At which thickness of a film with (010) faces does the mean nearest-neighbour distance of TaW (Cmmm) come to 2.763 Å, within 0.003 Å? The question is addressed by calculations with PBE, carried out in GPAW 26.7.0. Because the runs were restricted to 4.6, 9.3, 13.9 and 18.5 Å, intermediate settings are not considered here.

The first run, at 9.3 Å, gives 2.745 Å. Too low a value after one run leaves the direction open, so 13.9 Å is tried next and gives 2.762 Å. With this value inside the tolerance, no further runs are needed.